We look for the biaxial strain in the (0001) plane that brings the volume per atom of VInTe3 (P3m1) to 29.714 Å³ within 0.080 Å³, using PBE+D3(BJ) in GPAW. Only -2, -1, 0, +1 and +2 % are available as settings for the runs.

The search begins at 0 %, which gives 29.374 Å³.
The current result is too low. We use the fact that stretching a crystal usually gives it more volume and choose +1 % as the next setting. This run gives 29.766 Å³.
We accept this result, since it falls within the tolerance around the target 29.714 Å³. The search ends after two runs.
If we interpolate between the runs, the value reaches exactly 29.714 Å³ at about +0.87 %.